## The density of states near the Fermi level of crystals of space group P4/mmm that contain lead and the search for a target value

We want to find which of 10 crystals of space group P4/mmm that contain lead has a density of states near the Fermi level of 0.46 states/eV per atom, within 0.02 states/eV per atom. We calculate the density of states near the Fermi level for one candidate at a time with LAK in VASP. For the geometry, we rely on a prior relaxation with PBEsol.

For every candidate, the mean atomic mass is already known. The table shows these values.

| candidate | mean atomic mass (u) |
|---|---|
| HgPbBi2 | 206 |
| Y2InPdPb4 | 153 |
| Sr2NbPbO6 | 57 |
| NbFePb2O6 | 66 |
| ZnPbBi2 | 173 |
| TiNbPb2O6 | 65 |
| CaSn2PbSe6 | 96 |
| NbSnPb2O6 | 72 |
| SrSn2PbSe6 | 101 |
| FePbO2 | 74 |

The choice follows a trend from earlier results. In crystals of space group P4/mmm that contain lead, the density of states near the Fermi level is mostly higher when the mean atomic mass is higher.

We begin the search with Sr2NbPbO6. Its density of states near the Fermi level comes out as 0.08 states/eV per atom. With the result below the target, we turn to a higher mean atomic mass. The candidate ZnPbBi2 has a mean atomic mass of 173 u and gives 0.47 states/eV per atom. That is close enough to 0.46 states/eV per atom, and the search ends with this crystal.